# Finding the strain along [001] under uniaxial stress at which Li4Fe4BiAs3 (P4mm) reaches the wanted volume per atom

For Li4Fe4BiAs3 (P4mm), the aim is to find the strain along [001] under uniaxial stress at which the volume per atom becomes 15.35 Å³, within 0.01 Å³. This was done with MACE-MPA-0, using MACE 0.3.16. I should say that runs are possible at -2.4, -1.6, -0.8 and 0 % and at nothing in between.

The first setting tried was -1.6 %, and it gave 15.40 Å³. Up to now the value is too high. It is known that stretching a crystal usually gives it more volume. Following that, the search moves on to -2.4 %, where the result is 15.35 Å³. This result is close enough to 15.35 Å³, so no further runs are needed. The search took two runs in total.